# Screening point defects in crystals that contain niobium for a target change in volume per atom

To find which of 14 point defects in crystals that contain niobium reaches a change in volume per atom of 4.91 % (within 0.20 %), candidates were run one by one with PET-OMat-S+D3(BJ) in UPET 0.3.1.

Below are the candidates with their distance to the site's neighbours, obtained in earlier calculations.

| candidate | crystal structure | defect | mean distance to neighbours (Å) |
|---|---|---|---|
| Sr2NbAlO6 | Fm-3m | Pb-doped, cell of 40 atoms | 2.12 |
| NbZn2BiN4 | Pm | Pb-doped, −0.75% biaxial strain in the (010) plane, cell of 32 atoms | 2.47 |
| K2TaNbO6 | P4/mmm | Cl-doped, cell of 30 atoms | 2.44 |
| TaNbO5 | P2/m | 10% As | 2.63 |
| Ba3Nb2O8 | R-3m | Hf-doped, cell of 26 atoms | 1.94 |
| NbInO4 | P2/c | Si-doped, cell of 24 atoms | 1.87 |
| ScNbO4 | P2/c | V-doped, cell of 48 atoms | 1.94 |
| Li2TaNbO6 | R3 | W-doped, cell of 40 atoms | 1.96 |
| LaNbO4 | C2/c | Sr-doped, cell of 24 atoms | 2.56 |
| K2NbBiO6 | Fm-3m | Mo-doped, cell of 40 atoms | 1.97 |
| KNaTaNbO6 | Pmmm | Ti-doped, cell of 40 atoms | 1.98 |
| Y2TaNbO8 | C2 | Ca-doped, cell of 24 atoms | 2.42 |
| KNbF6 | P4_2/mcm | Sn-doped, cell of 32 atoms | 2.00 |
| Ta2Nb2AsP3 | C2 | Se-doped, cell of 32 atoms | 2.58 |

Within point defects in crystals that contain niobium, the distance to the site's neighbours and the change in volume per atom have tended to rise together: those with a larger distance to the site's neighbours mostly have a larger change in volume per atom. This informs the choice. Starting with Sn-doped KNbF6 gives a change in volume per atom of 1.88 %. With the result too low, the search moves to Ca-doped Y2TaNbO8, whose distance to the site's neighbours is 2.42 Å, a larger value. It yields 1.15 %. The result for Ca-doped Y2TaNbO8 moved away from the target, against the rule of thumb, so distance to the site's neighbours is not all that counts. The search continues. Since the result falls short, TaNbO5 with 10% As is chosen for its larger distance to the site's neighbours of 2.63 Å. Result: 4.91 %. Target of 4.91 % met. This crystal is the one the search was after.